I search for the pressure at which the minimum direct gap of GaN (rock salt) comes to 3.07 eV, accepting a deviation of 0.03 eV. Each run is a PBEsol calculation in the unnamed plane-wave code. The settings available to me are -2, -1, 0, 0.3, 0.7, 1.5, 3, 5 and 7.5 GPa, and nothing in between.

My first calculation is at 0 GPa, and the result is 2.80 eV. This is too low, and one run does not tell me which way to go, so I try 0.3 GPa. It gives 2.82 eV.

The straight line through the last two runs crosses the target at about 4.05 GPa. I therefore calculate at 5 GPa, the nearest setting, which yields 3.07 eV. The result lies within the tolerance, and I end the search.